I went looking among 10 crystals of space group Amm2 for one with a mean nearest-neighbour distance of 2.1323 Å (tolerance 0.0400 Å), running the unnamed code with r2SCAN+D3(BJ) on one candidate after another.

The mean atomic mass is already known for every candidate, and I list it below.

```
candidate   mean atomic mass (u)
Ga2PN                       46.1
Al2In2As3N                  65.3
B3PN2                       15.2
Hf2TiMoN2                   88.1
Sr4In2PN                    78.1
B2PN                        16.7
GaB5P3N3                    21.6
Al2In2As3P                  67.4
Al2PN                       24.7
AlB5P3N3                    18.0
```

From what we already know about crystals of space group Amm2, a larger mean nearest-neighbour distance usually comes with a higher mean atomic mass. That guided the next pick.

1. The first candidate was Al2PN. Its mean nearest-neighbour distance is 1.9619 Å.
2. Too low. Next I took Ga2PN, whose mean atomic mass is higher (46.1 u), and got 1.9765 Å.
3. That was too low. I tried Al2In2As3P next, with a mean atomic mass of 67.4 u, which is higher, and found 2.4651 Å.
4. That was too high. I tried Al2In2As3N next, with a mean atomic mass of 65.3 u, which is lower, and found 2.2572 Å.

In short, the search is over and nothing matched. The rule behind the search, together with what I have seen so far, puts the wanted mean atomic mass between 46.1 u and 65.3 u. Not one of the candidates left to try lies between those values. Across four runs, the closest I came was Al2In2As3N, at 2.2572 Å.